## Which of the crystals with the cubic perovskite structure has the band gap we want

Here the search runs over 13 crystals with the cubic perovskite structure: the aim is a band gap of 6.45 eV, within 0.20 eV, and each candidate is calculated on its own with GLLB-SC in GPAW. Before any of these values were calculated, the structures were relaxed using PBE. For every candidate, the mean atomic mass is known in advance:

```
candidate	mean atomic mass (u)
CsPbCl3	89
SrTiO3	37
HfGeO3	60
CsPbI3	144
KMgF3	24
CsHgF3	78
CaTiO3	27
SrHfO3	63
CsPbBr3	116
CsPbF3	79
SrZrO3	45
PbZrO3	69
SiPbO3	57
```

The choice is guided by what earlier results show for crystals with the cubic perovskite structure: those with a higher mean atomic mass mostly have a smaller band gap. We start with CsPbI3, which gives 2.57 eV. The result falls short, pointing to a crystal with a lower mean atomic mass. We take CsPbCl3, at 89 u, and obtain 3.80 eV. Too low, so we turn to a lower mean atomic mass, choosing SiPbO3 (57 u), which gives 3.17 eV. SiPbO3 goes the wrong way, which shows that the mean atomic mass alone does not decide the outcome. The search continues. To bring the value up, the next choice has a lower mean atomic mass: KMgF3, at 24 u, giving 12.74 eV. A straight line through the last two points suggests a mean atomic mass near 46 u. Of those left, SrZrO3 (45 u) comes closest, and yields 6.37 eV. This is the crystal being sought, so the search ends here.